Calculations with UPET 0.3.1 at the PET-OMat-S level were carried out candidate by candidate to find which of 16 crystals that contain lithium has an elastic constant C44 of 37.06 GPa within 2.00 GPa.

The volume per atom of each candidate is known from earlier calculations and is listed in the following table.

```
candidate     structure  volume per atom (Å³)
LiIn3Pt2            R3m                 21.85
LiCu4S4           P-3m1                 16.13
LiSnTeSe            R3m                 25.39
LiPd2Sb         Heusler                 16.18
NaLi2HfCuSe4      P-42m                 26.53
Li2MnCo3O8          R3m                  9.78
LiIn2Pd         Heusler                 18.15
RbLiSe           P4/nmm                 27.24
LiNbTeO6             R3                 11.86
Li4InH4            I4/m                 10.64
Li3Mg5             P3m1                 21.60
SrLi2PbH6        P4/mmm                 10.87
Li2MnCoAs2        P-4m2                 14.78
Li2MgSiGe2          R3m                 19.16
LiZn          CsCl type                 14.70
Li5MoP2N         P4/mmm                 12.52
```

The choice among the candidates is guided by earlier results for crystals that contain lithium, in which a larger volume per atom mostly came with a lower elastic constant C44.

Calculated first, Li2MnCo3O8 has an elastic constant C44 of 43.89 GPa. Being too high, this led us to a candidate with a larger volume per atom, namely SrLi2PbH6 (10.87 Å³), for which the calculation gives 31.55 GPa. A linear estimate from the last two results places the target near a volume per atom of 10.38 Å³. The closest remaining candidate is Li4InH4, with 10.64 Å³. It gives 36.87 GPa. As this value agrees with 37.06 GPa within the tolerance, this is the crystal sought, and the search ends here.